Goal: find the strain along [010] under uniaxial stress at which the band gap of AlGa3O6 (Cm) equals 2.76 eV to within 0.01 eV. Method: RPBE calculations in SIESTA. Before these calculations, the structures had been relaxed with PBEsol, which is a different method. Only the following settings can be used in a run: -2, -1, 0, +1 and +2 %.

The first setting tried is +2 %, which gives 2.73 eV. The result of the first run, made at the edge of the range of settings, was below the target. This leaves settings on one side only. Of these, +1 % is run next, with the result 2.76 eV. This lies within the tolerance around the target, and the search is complete after two runs.